**Finding the biaxial strain in the (0001) plane that gives Zr2Nb6C3N5 (P3m1) a chosen strain normal to the plane**

The task is to find the biaxial strain in the (0001) plane at which Zr2Nb6C3N5 (P3m1) has a strain normal to the plane of −2.088 %, within 0.200 %, using PET-MAD-S 1.6 in UPET. Calculations are available only at -3, -1.5, +1.5 and +3 %.

The first result, at −1.5 %, is 1.117 %.

So far the result is too high, and a crystal that is stretched in a plane usually gets thinner across it. The search therefore continues with +3 %, giving −2.039 %.

This meets the target of −2.088 % within the tolerance after two runs.